This memo tracks a search over 13 crystals that contain magnesium. Target band gap: 3.3 eV, within 0.1 eV. Runs use optB88-vdW in VASP, one crystal at a time. The crystal structures were relaxed beforehand with r2SCAN.

Candidates and their known mean atomic mass:

| candidate | structure | mean atomic mass (u) |
|---|---|---|
| Mg2CdWTe6 | Imm2 | 111.0 |
| Mg2ZnSe2S | Cmc2_1 | 50.7 |
| MgZrTiO5 | Cmc2_1 | 30.4 |
| Ca3MgO4 | Cmmm | 26.1 |
| Mg2PbSe2S | Cmc2_1 | 74.3 |
| MgHg4Se5 | I-4m2 | 122.2 |
| Mg2CdWO6 | Imm2 | 44.1 |
| MgSiAs2 | I-42d | 50.6 |
| Mg2HgSe2S | Cmc2_1 | 73.2 |
| MgAlAu2 | P6_3/mmc | 111.3 |
| Mg2CdSe2S | Cmc2_1 | 58.5 |
| MgZn4O5 | Imm2 | 36.6 |
| Mg2CdWSe6 | Imm2 | 81.9 |

The choice follows a trend seen in earlier results. For crystals that contain magnesium, those with a higher mean atomic mass mostly have a smaller band gap.

Start: Mg2CdSe2S, with a band gap of 2.1 eV.

The value falls short. A crystal with a lower mean atomic mass should help. MgZrTiO5, at 30.4 u, gives 3.3 eV.

This crystal fits the target 3.3 eV. The search ends here, after two runs.